# Finding a crystal with a set elastic constant C13 among crystals of space group I4/mmm

Among 12 crystals of space group I4/mmm, which reaches an elastic constant C13 of 64.81 GPa to within 5.00 GPa? CP2K calculations with PBE, one candidate at a time, will tell.

The candidates and their volumes per atom, as obtained in earlier calculations:

| candidate | volume per atom (Å³) |
|---|---|
| CoPd2Si6 | 15.048 |
| NbRe2 | 15.944 |
| SrGa2Pd2 | 20.924 |
| Ba2HfTe4 | 38.987 |
| YPd2Si2 | 17.273 |
| Bi4As | 30.246 |
| TiW2 | 16.073 |
| LaC2 | 17.159 |
| Ba3Sc2S6 | 28.426 |
| Al2Cu | 14.694 |
| SrIn2Si2 | 25.200 |
| GaPb4 | 29.739 |

Among crystals of space group I4/mmm, a larger volume per atom has mostly gone with a lower elastic constant C13 in earlier results, and the search uses this. The first candidate is GaPb4, with an elastic constant C13 of 37.44 GPa. Below the target. Next is SrIn2Si2, whose volume per atom is smaller at 25.200 Å³, with a result of 34.63 GPa. SrIn2Si2 gives a result further from the target than its volume per atom would suggest. The volume per atom is not all that counts, and the search goes on. Since that is too low, SrGa2Pd2, with a smaller volume per atom of 20.924 Å³, is next. Result: 63.59 GPa. This is the crystal that was looked for. Total: three runs.